The task is to find the strain along [010] under uniaxial stress at which ZrTiH2 (Pmmm) has a volume per atom of 11.562 Å³, within 0.009 Å³. For this, calculations are made with SevenNet-0 in SevenNet. Calculations can be run only at the following settings: 0, +1, +2 and +3 %.

To begin with, a calculation is made at 0 %. It gives 11.443 Å³. The result obtained so far is too low. This can be corrected by using the fact that stretching a crystal usually gives it more volume. On that basis +2 % is chosen, giving 11.567 Å³. The result is close enough to the target, 11.562 Å³, and no further runs are needed. In total, two runs were made. When the results of the runs are interpolated, a setting of about +1.92 % is found for exactly 11.562 Å³.